**Search over the pressure for a target minimum direct gap of Al2O3 (R-3c)**

Calculations with PBE+D3 in CP2K 2026.2 are used to find the pressure at which Al2O3 (R-3c) has a minimum direct gap of 6.172 eV, to within 0.010 eV. Calculations are available for 0, 1.5, 3 and 6 GPa only.

A first run at 1.5 GPa gives 6.098 eV.

Too low a value is obtained, so a second run is made at 0 GPa to establish the direction. The result is 6.022 eV.

From the last two runs, a straight line suggests about 3.0 GPa. The closest setting available is 3 GPa, which yields 6.174 eV.

The target is thus met within the tolerance after three runs.

The runs are summarised in the following table, in the order in which they were carried out.

```
pressure (GPa)  minimum direct gap (eV)
1.5                               6.098
0                                 6.022
3                                 6.174
```